Finding the pressure that gives Ge8Se5S3 (C2/m) its target mean nearest-neighbour distance

The question for Ge8Se5S3 (C2/m) is at which pressure its mean nearest-neighbour distance reaches 2.7175 Å, within 0.0009 Å. We are answering it with PBEsol calculations in VASP 6.6.1. We can carry out the calculations at 0, 0.5, 1 and 1.5 GPa, and at no other settings.

Starting from 1 GPa, we get 2.7052 Å. So far the result is too low. Since pressure usually brings the atoms closer together, we moved to 0 GPa next, and that gave 2.7179 Å. This meets the target of 2.7175 Å within the tolerance, and the search is finished. An interpolation between the runs puts the setting for exactly 2.7175 Å at about 0.031 GPa.